How strain along [1-100] under uniaxial stress controls the uniaxial stress of AlGaInSb3 (P3m1)

Calculations in UPET with PET-MAD-S 1.6+D3(BJ) are used here. They should find the strain along [1-100] under uniaxial stress at which AlGaInSb3 (P3m1) reaches a uniaxial stress of -0.621 GPa, within 0.100 GPa. Only a limited set of settings is available. It consists of -2, -1, +1 and +2 %.

We start at +2 %. The result is 1.284 GPa.

We know that more stretching needs more tensile stress. The current value is too high. This points to -1 % as the next setting. The result is -0.669 GPa. Target reached: -1 % gives -0.669 GPa. The search needed two runs.